I wanted to know at which share of In replaced by Al the lattice parameter c of GaIn2Sb2P (I-4m2) reaches 17.678 Å, within 0.050 Å. I answered this with calculations using LDA in CP2K 2026.2. I can only run the calculation at the following settings: 0, 25, 50, 75 and 100 %.

The first run, at 50 %, gives 17.902 Å. This is above the target. To learn which way to go, I made a second run at 0 % and obtained 18.414 Å. A straight line through the two latest runs points to about 72 %. The nearest available setting is 75 %, where I obtained 17.703 Å. With this result the search is finished, after three runs in total.